Runs with PBEsol in GPAW are used to find the thickness of a film with (100) faces at which SnSiO4 (I-4) reaches an electron affinity of 5.18 eV. A deviation of up to 0.02 eV is accepted. The settings available for runs are 5.3, 7.9, 10.5 and 13.1 Å, and no others.

At 10.5 Å, the first run yields 5.38 eV.

This lies above the target. A second run at 13.1 Å should show which way to go. It yields 5.54 eV.

The value moved away from the target. So we turn around and run at 7.9 Å. The result is 5.36 eV.

The direction was right, the step too short. So we continue to 5.3 Å. The result is 5.18 eV.

This is within the tolerance of the target, 5.18 eV. The search ends here, after four runs.